### Setting the band gap of HfO2 (rutile) through the biaxial strain in the (001) plane

The task is to find the biaxial strain in the (001) plane at which HfO2 (rutile) has a band gap of 4.590 eV, within 0.009 eV. I use rSCAN calculations in VASP for it. I can run the calculations at -0.8, 0, +0.8 and +1.6 % and at no other settings.

At 0 %, the first run comes out at 4.521 eV. Too low so far, and one point does not show which way to move. A second run at +1.6 % gives 4.410 eV.

A straight line through the last two runs reaches the target at about −0.99 %. The nearest setting available is −0.8 %, and it gives 4.591 eV. This meets the target 4.590 eV within the tolerance, so no further runs are needed.

The table below lists all the runs I describe above, in the order I ran them.

\begin{tabular}{lr}
\hline
strain (\%) & band gap (eV) \\
\hline
0 & 4.521 \\
1.6 & 4.410 \\
-0.8 & 4.591 \\
\hline
\end{tabular}